For YSc2InN4 (R3m), the biaxial strain in the (0001) plane giving a minimum direct gap of 1.188 eV, with a tolerance of 0.020 eV, was searched for. The calculations were carried out at the LDA level using CP2K 2026.2. Structural relaxation had been performed with PBEsol before the calculations reported here. Runs are available at -3.6, -2.4, -1.2 and 0 % only.

The search was started at 0 %. The result was 1.446 eV. A value above the target was obtained in the first run, which used a setting at one end of the range. The search is therefore continued on the one remaining side, with -2.4 %. The result is 1.234 eV. The target was approached but not reached. The setting was therefore advanced to -3.6 %, which gave 1.112 eV. No setting reaches the target within the tolerance. The target of 1.188 eV lies between the results for the neighbouring settings -3.6 % and -2.4 %, but neither result is close enough. The closest is obtained with -2.4 %, at 1.234 eV. A straight line between the two results reaches the target at about -2.9 %.